# BPO4 (I-4): band gap as a function of biaxial strain in the (001) plane

This entry seeks the biaxial strain in the (001) plane at which BPO4 (I-4) has a band gap of 7.299 eV. A deviation of 0.004 eV is accepted. The runs use PBEsol in VASP. Each run must use one of the settings 0, +0.75, +1.5 and +2.25 %.

A first calculation at 0 % yields 7.307 eV.

The opening run used the extreme setting at one end. Its value lay above the target. The remaining candidates all lie on one side of it. Of these, +0.75 % comes next. It yields 7.288 eV. No available setting meets the target of 7.299 eV. The two neighbouring settings 0 % and +0.75 % bracket it. Both results fall outside the tolerance. The nearest is 0 %, which gives 7.307 eV. Linear interpolation puts the target near +0.32 %.